Exercise: choosing from crystals that contain caesium by minimum direct gap

The target was a minimum direct gap of 3.445 eV, with a tolerance of 0.300 eV, and the candidates were 12 crystals that contain caesium. Each run used GLLB-SC in GPAW and covered a single candidate. Before these calculations, the crystal structures had been relaxed with PBE.

For every candidate, the mean atomic mass had been known beforehand. The table below gave it.

<table>
<tr><th>candidate</th><th>structure</th><th>mean atomic mass (u)</th></tr>
<tr><td>CsCu2I3</td><td>Cmcm</td><td>107</td></tr>
<tr><td>CsO</td><td>Immm</td><td>74</td></tr>
<tr><td>CsClO3</td><td>R3m</td><td>43</td></tr>
<tr><td>CsTlBrF2</td><td>Imm2</td><td>91</td></tr>
<tr><td>Cs2InCuBr6</td><td>I4/mmm</td><td>92</td></tr>
<tr><td>Cs2PdI2F4</td><td>C2/m</td><td>78</td></tr>
<tr><td>CsPbCl3</td><td>cubic perovskite</td><td>89</td></tr>
<tr><td>CsBe2BO3F2</td><td>R32</td><td>28</td></tr>
<tr><td>Cs2SnICl5</td><td>I4mm</td><td>77</td></tr>
<tr><td>Cs2LiYCl6</td><td>Fm-3m</td><td>57</td></tr>
<tr><td>Cs2SnI6</td><td>Fm-3m</td><td>127</td></tr>
<tr><td>CsAu3O2</td><td>P-3m1</td><td>126</td></tr>
</table>

Earlier data on crystals that contain caesium showed a higher mean atomic mass mostly paired with a smaller minimum direct gap. The next candidate was chosen with this in mind. Starting with Cs2LiYCl6, we found a minimum direct gap of 8.520 eV. Being too high, the result led to the choice of CsCu2I3, a crystal with a higher mean atomic mass of 107 u, which yielded 4.209 eV. According to a straight line through the two latest points, the target corresponded to a mean atomic mass near 116 u. We chose CsAu3O2, whose mean atomic mass of 126 u came closest, and obtained 3.401 eV. The result was within the tolerance of the target, which identified this crystal as the one sought.